The biaxial strain in the (001) plane is sought at which Si2GeN4 (P2_1/m) has a mean nearest-neighbour distance of 1.759 Å, with a tolerance of 0.001 Å. Calculations with GFN1-xTB in tblite 0.8.0 decide the question. Runs can be performed at -3.6, -2.4, -1.2 and 0 %, and at no other setting.

The first run, at -2.4 %, gives 1.762 Å. The setting -3.6 % is chosen next, since the value so far is too high and stretching a crystal usually moves its atoms apart. The calculation at -3.6 % gives 1.757 Å. The search ends without a setting within the tolerance. The neighbouring settings -3.6 % and -2.4 % give results on either side of 1.759 Å. The nearest result is that of -3.6 %, 1.757 Å. A straight line between the two results gives the target at approximately -3.1 %.